Screening crystals of three elements by extinction coefficient at 589 nm

Among 8 crystals of three elements, the search looks for an extinction coefficient at 589 nm of 2.9, within 0.1. Each candidate receives its own calculation with MGGAC in VASP. The crystal structures come from an earlier relaxation with a different method, r2SCAN.

Each candidate already has a calculated band gap from earlier work, listed here:

\begin{tabular}{lrr}
\hline
candidate & structure & band gap (eV) \\
\hline
Y3AlN & Pm-3m & 0.000 \\
TiSnF6 & Fm-3m & 2.548 \\
TiSnBr6 & Fm-3m & 1.471 \\
Pb3Te2Se & I4/mmm & 0.923 \\
Ge3Te2Se & I4/mmm & 0.170 \\
Lu3AlN & Pm-3m & 0.000 \\
YCuS2 & P-4m2 & 1.812 \\
CuInS2 & P-4m2 & 0.620 \\
\hline
\end{tabular}

Earlier results for crystals of three elements show that those with a larger band gap mostly have a lower extinction coefficient at 589 nm. This guides the choice of candidates. The first result, for YCuS2, is 0.0. Too low. A candidate with a smaller band gap follows, namely CuInS2 at 0.620 eV, and yields 0.3. The result falls short of the target. The search moves to a smaller band gap and takes Y3AlN (0.000 eV), which gives 2.9. This crystal meets the target of 2.9, so no further candidate follows.